The target is a uniaxial stress of −3.402 GPa for Nb4AsP3 (C2), with a tolerance of 0.500 GPa. The strain along [010] under uniaxial stress is varied, and each setting is calculated with PBE in Quantum ESPRESSO. Only the values -2.4, -1.2, +1.2 and +2.4 % can be sampled in the calculations.

At −2.4 %, the first run gives −4.953 GPa. The last value was too low. It is known that more stretching needs more tensile stress. This points to −1.2 % as the next setting. The run gave −2.420 GPa. None of the available settings fits. The target of −3.402 GPa lies between the results of the neighbouring settings −2.4 % and −1.2 %. Neither is close enough. The best is −1.2 %, which gives −2.420 GPa. By a straight line, the target would be reached at about −1.7 %.